The aim is to find, among 12 crystals that contain tantalum, a crystal whose Young's modulus equals 412 GPa to within 10 GPa. Candidates are evaluated successively by PET-OMat-S calculations with UPET 0.3.1. For each candidate, the formation energy has been determined in earlier calculations. These values are collected below.

| candidate | structure | formation energy (eV/atom) |
|---|---|---|
| TaNb4C5 | Amm2 | −0.1547 |
| TaMo3N4 | R-3m | −0.3181 |
| TiTaAl2Co4 | P4/mmm | −0.4601 |
| TaCr2CN2 | P3m1 | −0.4962 |
| Ta2SiN | P4/mmm | −0.0545 |
| TaNbSe8 | P422 | −0.5269 |
| Zr3TaC4 | R-3m | −0.8783 |
| TiTaNbN3 | P3m1 | −1.2199 |
| TaNbW2CN3 | P4mm | −0.4483 |
| Ta4Cr3RuN4 | I4mm | −0.7268 |
| Ti4Ta2CrAlC4 | P-6m2 | −0.6279 |
| TaVP2 | P4/mmm | −0.4389 |

For crystals that contain tantalum, prior data suggest that the formation energy and the Young's modulus move in opposite directions: a higher formation energy mostly coincides with a lower Young's modulus. This relation is used to guide the search.

1. The initial candidate, Ta4Cr3RuN4, returns a Young's modulus of 356 GPa.
2. The value lies below the target. The next candidate, Zr3TaC4, has a lower formation energy of −0.8783 eV/atom and gives 418 GPa.

This identifies the crystal sought, and no further candidates need to be examined.